### Finding a crystal with a set formation energy among crystals of space group P2_1 that contain nitrogen

Of 8 crystals of space group P2_1 that contain nitrogen, we looked for one with a formation energy of −0.2879 eV/atom to within 0.0700 eV/atom, calculating the formation energy with r2SCAN in the unnamed code for one candidate at a time.

The table gives the mean atomic mass of each candidate, known in advance.

```
candidate  mean atomic mass (u)
ZnH4SeN2                   22.0
ZnTeH4N2                   28.1
Mg2SiGeN4                  25.7
TiSiN2O                    24.0
SiGeN2O                    28.9
Mg2SiSnN4                  31.4
HfSiN2O                    50.1
ZrSiN2O                    32.7
```

Among crystals of space group P2_1 that contain nitrogen, earlier results had shown that the formation energy was mostly lower where the mean atomic mass was higher. We used this to pick candidates. We started with ZrSiN2O, which gave −1.9518 eV/atom. The value fell short of the target, so we moved to a lower mean atomic mass and took ZnH4SeN2 (22.0 u), which gave −0.2993 eV/atom. With this result the crystal was identified, and the search was complete.